Runs with PET-OMAD-S in UPET 0.3.1 are used to find the share of P replaced by Sb at which InP (zinc blende) reaches an entropy at 298 K of 42.2 J/(K·mol of atoms). A deviation of up to 0.6 J/(K·mol of atoms) is accepted. The runs are limited to 0, 25, 50, 75 and 100 %.

At 50 %, the first run yields 38.6 J/(K·mol of atoms). Too low so far. To find the direction, we try 100 %. The result is 43.8 J/(K·mol of atoms).

By a linear estimate, the target lies at about 85 %. The next run is at 75 %, the nearest available setting. It yields 41.8 J/(K·mol of atoms). This is within the tolerance of the target, 42.2 J/(K·mol of atoms). The search ends here, after three runs.